## Density of TiMoH (Amm2) as a function of biaxial strain in the (001) plane

Calculations with PET-OMat-S in UPET 0.3.1 are used to find a suitable biaxial strain in the (001) plane for TiMoH (Amm2). The target is a density of 6.902 g/cm³. The tolerance is 0.010 g/cm³. Calculations are restricted to the settings -2.4, -1.6, -0.8 and 0 %.

The search starts at -1.6 %. The result is 6.966 g/cm³. The value so far is too high. Since stretching a crystal usually lowers its density, the next setting is taken from the side this points to. That setting is 0 %. It gives 6.836 g/cm³.

The last two results define a straight line. This line meets the target at about -0.81 %. The next run uses the nearest setting, -0.8 %, and gives 6.903 g/cm³. The result matches the target of 6.902 g/cm³ within the tolerance. No further runs are needed.